The question is at which biaxial strain in the (010) plane the strain normal to the plane of Si5Ge6Sn (C2) reaches 1.692 %, within 0.200 %. Calculations with PET-MAD-S 1.6 in UPET answer it. The set of accessible settings is limited to -2, -1, +1 and +2 %.

A first run at −1 % gives 0.875 %. The current value is too low. It is known that a crystal that is stretched in a plane usually gets thinner across it. The next setting is chosen on that basis. The run uses −2 %. It gives 1.765 %. The target of 1.692 % is met within the tolerance. The search stops here.